### Finding the pressure that gives TiAl (P4/mmm) a chosen volume per atom

Target: a volume per atom of 14.88 Å³ for TiAl (P4/mmm), within 0.05 Å³. The setting to vary is the pressure. All runs use PBEsol in Quantum ESPRESSO. Only 0, 2, 4, 6 and 8 GPa can be used. Other settings are not available for runs.

The first run is at 0 GPa. It gives 15.75 Å³. The value so far is too high. It is known that pressure lowers the volume per atom. The next setting is therefore 4 GPa. It gives 15.27 Å³.

A straight line through the last two runs reaches the target at about 7.2 GPa. The nearest available setting is 8 GPa. It gives 14.85 Å³. The result meets the target of 14.88 Å³ within the tolerance. The search stops after three runs.